Target: a volume per atom of 11.16 Å³ for ScZnGaO4 (R3m), to within 0.01 Å³, by varying the biaxial strain in the (0001) plane. Calculations were done with LDA in CP2K. Calculations can only be run at the following settings: -0.75, 0, +0.75 and +1.5 %.

A first calculation at +0.75 % yields 11.08 Å³. The current value is too low. As stretching a crystal usually gives it more volume, +1.5 % is the sensible next step, and it gives 11.16 Å³. That falls within the tolerance, which ends the search after two runs.